### Tuning the mean nearest-neighbour distance of VAl3 (I4/mmm) by pressure

The question is at which pressure the mean nearest-neighbour distance of VAl3 (I4/mmm) comes to 2.578 Å to within 0.004 Å. It is answered by calculations with PET-MAD-S 1.6 in UPET 0.3.1. Calculations can be carried out at the following settings only: 0, 3, 6 and 12 GPa.

The first run is made at 0 GPa and gives 2.648 Å. At this stage the result is too high, and pressure usually brings the atoms closer together. Setting 6 GPa is therefore run next. It gives 2.610 Å. The last two runs, joined by a straight line, place the target at about 11.1 GPa. At 12 GPa, the nearest setting available, the result is 2.578 Å. The value is within the tolerance, which ends the search after three runs.